## A worked example: setting the lattice parameter a of ZnSe (zinc blende) through the share of Se replaced by Te

Here the aim is to adjust the share of Se replaced by Te until the lattice parameter a of ZnSe (zinc blende) comes within 0.0200 Å of 6.0140 Å. Each run is a calculation with PBEsol in VASP. It should be kept in mind that runs are possible at 0, 25, 50, 75 and 100 % and at no other settings.

A first calculation is made at 100 %. The result is 6.0682 Å. Since the first run sat at the edge of the available settings and its value was too high, the remaining settings all lie on one side. Of these, 75 % is tried next and gives 5.9643 Å. The search ends without a setting that meets the tolerance. The target of 6.0140 Å lies between the results for 75 % and 100 %, which are neighbouring settings, but neither result is close enough. The closer of the two is 75 %, with 5.9643 Å. A straight line between the two results reaches the target at about 87 %.